Finding a crystal with a target band gap among crystals that contain arsenic

The aim is to find, among 12 crystals that contain arsenic, a crystal whose band gap is 2.93 eV to within 0.07 eV. The band gap was computed with r2SCAN in VASP, one candidate at a time. Before these calculations, the structures were relaxed with a different method, PBEsol. For all candidates, the mean atomic mass is already known. The values are given in the following table.

```
candidate	mean atomic mass (u)
GaB3SbAs3 (R3m)	56.1
In3Sb2As (P-3m1)	110.5
VZn2AsO7 (Cm)	33.5
Lu2AlAs3 (P-6m2)	100.3
Al3Ga4SbAs6 (I-4m2)	66.5
Al2Ga2Sb3As (Pm)	79.2
In3SbAs2 (P3m1)	102.7
FeAs4 (C2/c)	71.1
B3BiAs2 (P3m1)	65.2
Au6AsPS6 (R3)	105.7
Al7InSb2As2P4 (Cm)	51.3
Al3AsP2 (Imm2)	36.3
```

In earlier results for crystals that contain arsenic, the mean atomic mass and the band gap mostly move in opposite directions, so that a higher mean atomic mass goes with a smaller band gap. We use this to pick candidates.

A first calculation for Lu2AlAs3 gives 0.00 eV. Since the result is too low, we moved to a lower mean atomic mass and calculated VZn2AsO7 (33.5 u), obtaining 2.90 eV. With this result, the crystal is identified after two runs.